# Which biaxial strain in the (0001) plane gives W2Mo2Te7Se (P3m1) the wanted minimum direct gap

At which biaxial strain in the (0001) plane does the minimum direct gap of W2Mo2Te7Se (P3m1) reach 0.47 eV, within 0.02 eV? We answer this with rev-vdW-DF2 calculations in CP2K. Only the settings -2, -1, 0, +1 and +2 % are available for runs.

At 0 %, the calculation gives 0.64 eV.

Too high, but one run alone gives no direction. A second run at -1 % gives 0.74 eV.

From a linear estimate the target lies at about +1.7 %. Running at the nearest setting, +2 %, yields 0.46 eV.

That is close enough to the target of 0.47 eV, and no further runs are needed.